Which of the films that contain cadmium has the wanted ionisation energy

Here are 11 films that contain cadmium. We want one whose ionisation energy comes to 3.8 eV, within 0.2 eV. Candidates are calculated one after another with HSE06@PBE in GPAW. The geometries used here were relaxed in advance with PBEsol.

For each candidate, the band gap comes from earlier calculations. They are listed below.

| candidate | crystal structure | film | band gap (eV) |
|---|---|---|---|
| CaCdS2O8(010) | Amm2 | 10.4 Å | 5.6 |
| Zn5Cd3Sn2O10(11-20) | – | 8 Å, Sn at the surface | 2.2 |
| In2CdSe4(101) | I-42m | 15.5 Å | 1.6 |
| MgCd2AsP(11-20) | P3m1 | 8.4 Å | 0.6 |
| Cd2SnO4(010) | Pbam | 14.9 Å | 1.9 |
| MgCd2HgSe4(010) | Cm | 4.3 Å | 2.7 |
| Zn2CdHgS4(11-20) | P3m1 | 7.9 Å | 2.8 |
| Ba2CdAs2(100) | Cmc2_1 | 9.1 Å | 1.1 |
| Cd2As2O7(110) | C2/m | 5.5 Å | 3.8 |
| Mg2CdO3(010) | Immm | 8.9 Å | 3.3 |
| ZnCdTe2(110) | I-42d | 8.9 Å | 2.4 |

The choice of candidates draws on a trend seen in films that contain cadmium. There, a larger band gap mostly goes with a higher ionisation energy.

Starting with Mg2CdO3(010), we get 6.2 eV. The result is too high. The next pick is Ba2CdAs2(100), with a smaller band gap of 1.1 eV. It returns 3.8 eV. This crystal is the one the search was looking for.